Searching crystals of space group P2_1/m for a target shear modulus

To find a shear modulus of 51.0 GPa within 3.0 GPa among 14 crystals of space group P2_1/m, the candidates are calculated one by one with PET-OMat-S in UPET. The volume per atom of the candidates, as obtained in earlier calculations, is summarised in the following table.

| candidate | volume per atom (Å³) |
|---|---|
| Ni2SiGe | 12.89 |
| HfTiCo2Si2 | 13.77 |
| TiNbCo2Si2 | 13.26 |
| Ge3P2N2 | 17.28 |
| NiMoSiGe | 14.47 |
| Sc2AlN3 | 10.54 |
| Ti4CoNiCu2 | 13.89 |
| NaGeI3 | 41.81 |
| TiCo2MoSi2 | 12.79 |
| TiVCo2Si2 | 12.53 |
| PdPtSiGe | 16.02 |
| TiIrSi2 | 14.41 |
| TiTaCo2Si2 | 13.17 |
| Li2Mg2BiAs | 20.43 |

Among crystals of space group P2_1/m, a larger volume per atom mostly goes with a smaller value of shear modulus, according to earlier results. The search makes use of this.

First, Ti4CoNiCu2 is calculated, giving a shear modulus of 58.0 GPa. This result is too high, so the next candidate has a larger volume per atom: PdPtSiGe, with 16.02 Å³. It gives 49.0 GPa. This crystal fulfils the condition, which concludes the search.